We search among 12 crystals of space group P4/mmm that contain oxygen for one whose mean nearest-neighbour distance equals 2.0816 Å to within 0.0070 Å. Each candidate is calculated in turn, using PBE in VASP 6.6.1. Below, the candidates are listed together with their mean atomic mass, which is already known.

| candidate | mean atomic mass (u) |
|---|---|
| La2TiFeO6 | 48 |
| CeTiSO2 | 50 |
| LaNbSn2O6 | 57 |
| LaYCr2O6 | 43 |
| BaSr2Sn3O9 | 54 |
| YCd4SbO4 | 72 |
| ZrHfSn2O6 | 60 |
| Zr3SnPb2O9 | 63 |
| Ba2HfVO6 | 60 |
| SrCoCO2 | 38 |
| TaGaSn2O6 | 58 |
| SrZr2PbO6 | 57 |

For crystals of space group P4/mmm that contain oxygen, earlier results suggest that the mean atomic mass and the mean nearest-neighbour distance tend to rise together: a higher mean atomic mass mostly comes with a larger mean nearest-neighbour distance. This guides the choice of candidates.

1. Taking ZrHfSn2O6 first, we obtain 2.2439 Å.
2. Since the value lies above the target, we turn to a crystal with a lower mean atomic mass, namely LaYCr2O6 with 43 u, and obtain 2.0793 Å.

Because this result meets the target of 2.0816 Å within the tolerance, this crystal is the one the search was after.